This search examines 12 films with (010) faces that contain germanium for a work function of 4.58 eV, with a tolerance of 0.02 eV. Each candidate is calculated individually with PBEsol, using GPAW 26.7.0.

For each candidate, the mean nearest-neighbour distance is available from earlier calculations. The values are as follows.

| candidate | crystal structure | film | mean nearest-neighbour distance (Å) |
|---|---|---|---|
| Si2Ge2SnC(010) | Imm2 | 5.8 Å | 2.234 |
| PtGe(010) | Pnma | 7.4 Å | 2.462 |
| CoNiSiGe(010) | Pmc2_1 | 5.8 Å | 2.247 |
| ScNbSiGe(010) | Pmc2_1 | 15.5 Å | 2.562 |
| WMoSi3Ge(010) | Amm2 | 9.1 Å | 2.535 |
| NbWSi3Ge(010) | Amm2 | 4.6 Å | 2.531 |
| NiGe(010) | Pnma | 6.9 Å | 2.318 |
| Si3Ge3SnC(010) | Cm | 9.6 Å | 2.166 |
| ScVSiGe(010) | Pmc2_1 | 15.2 Å | 2.514 |
| Ni2Ge(010) | Pnma | 5.7 Å | 2.360 |
| W2MoSi5Ge(010) | Cm | 6.8 Å | 2.544 |
| PdGe(010) | Pnma | 7.2 Å | 2.455 |

In earlier results for films with (010) faces that contain germanium, the crystals with a larger mean nearest-neighbour distance mostly have a smaller work function. The search makes use of this.

1. ScNbSiGe(010) is calculated first. Its work function is 4.15 eV.
2. As the result falls short of the target, the next candidate should have a smaller mean nearest-neighbour distance. NiGe(010), at 2.318 Å, is chosen and yields 4.68 eV.
3. A linear estimate from the last two results places the target near a mean nearest-neighbour distance of 2.364 Å. The nearest remaining candidate is Ni2Ge(010), with 2.360 Å, which yields 4.86 eV.
4. Against the expected tendency, Ni2Ge(010) gives a value further from the target. This shows that the mean nearest-neighbour distance alone does not determine the outcome, and the search proceeds. Since the result is too high, the search moves to a larger mean nearest-neighbour distance. The candidate NbWSi3Ge(010), whose mean nearest-neighbour distance is 2.531 Å, gives 4.35 eV.
5. The last two results, joined by a straight line, point to a mean nearest-neighbour distance of about 2.454 Å. Calculation for the nearest remaining candidate, PdGe(010) with 2.455 Å, returns 4.59 eV.

This result matches the target within the tolerance, so the crystal is the one being looked for. The search required five runs.